Finding the thickness of a film with (001) faces for a set density of states near the Fermi level in VNi2 (Immm)

The task is to find the thickness of a film with (001) faces that brings the density of states near the Fermi level of VNi2 (Immm) to 1.09 states/eV per atom, within 0.02 states/eV per atom. Each run uses PBEsol in VASP. Only the settings 7.5, 11.3, 15 and 18.8 Å are available for this search.

Starting at 18.8 Å, the calculation gives 1.05 states/eV per atom.

The first result, from a setting at the end of the range, lies below the target. The remaining settings all lie on one side, and the search picks 15 Å from them. This run returns 1.10 states/eV per atom.

This lies within the tolerance, so the search stops here.